**The pressure that gives TiVGe2 (Pmmm) a chosen lattice parameter a**

The task is to find a pressure for TiVGe2 (Pmmm). At that pressure, the lattice parameter a should be 3.477 Å, within 0.002 Å. Calculations with PBEsol in VASP 6.6.1 answer this. The settings at which a calculation may be performed are restricted to 0, 1.5, 3, 4.5 and 6 GPa.

The first result is 3.498 Å. It comes from the run at 0 GPa.

So far the result was too high. It is known that pressure usually shortens the lattice parameters. That pointed to 1.5 GPa as the next setting. The run gave 3.488 Å.

Draw a straight line through the last two results. It meets the target near 3.1 GPa. The closest setting is 3 GPa, which gives 3.478 Å.

The value is close enough to the target. No further runs are needed.

Below is a summary of all runs. They follow the order in which they were carried out.

| pressure (GPa) | a (Å) |
|---|---|
| 0 | 3.498 |
| 1.5 | 3.488 |
| 3 | 3.478 |